Calculations with PBE in VASP 6.6.1 were used to find at which strain along [0001] under uniaxial stress the band gap of ScInN2 (R-3m) came to 1.74 eV, within 0.01 eV. Calculations could be carried out only at -0.75, 0, +0.75 and +1.5 %.

The run at 0 % came first and gave 1.85 eV.

The result was too high, and by itself it could not show the direction to take. A run at -0.75 % followed and gave 1.91 eV.

A linear estimate from the last two runs gave about +1.38 %, and the calculation was therefore made at +1.5 %, the nearest setting, yielding 1.74 eV.

This lay within the tolerance, and no further settings were tried.